The task is to find, among 11 crystals that contain caesium, one with a band gap of 2.9 eV to within 0.2 eV. Candidates are calculated one by one with r2SCAN in GPAW 26.7.0.

The table below lists the formation energy for each candidate, taken from earlier calculations.

| candidate | structure | formation energy (eV/atom) |
|---|---|---|
| Cs2BrCl | Heusler | −2.185 |
| Cs2AgBiBr6 | Fm-3m | −1.426 |
| Cs3SbBr6 | Fm-3m | −1.602 |
| Cs3P2Br7Cl2 | Cm | −1.294 |
| CsTlICl | P4mm | −1.533 |
| CsNa2ScF6 | I4/m | −3.322 |
| CsKPbH6O6 | R3 | −1.245 |
| CsAu2Cl3 | Cmcm | −0.834 |
| CsNbSe3 | cubic perovskite | −0.971 |
| Cs3Bi2AsF18 | P-3 | −2.493 |
| CsCuO | I4/mmm | −1.049 |

For crystals that contain caesium, earlier calculations indicate that the band gap is mostly smaller where the formation energy is higher. The selection of candidates follows this trend. For Cs2AgBiBr6, the first candidate, the band gap comes out at 1.6 eV. The result falls short of the target. The next candidate is therefore Cs2BrCl, whose formation energy is lower at −2.185 eV/atom, and it yields 5.6 eV. A linear estimate from the last two results places the target near a formation energy of −1.673 eV/atom. The closest remaining candidate is Cs3SbBr6, at −1.602 eV/atom, which yields 3.2 eV. The straight line through the two most recent results meets the target at a formation energy of about −1.529 eV/atom. Nearest of the rest is CsTlICl, at −1.533 eV/atom, with a result of 3.0 eV. With the target of 2.9 eV met within the tolerance, the search ends here, after four runs, with this crystal.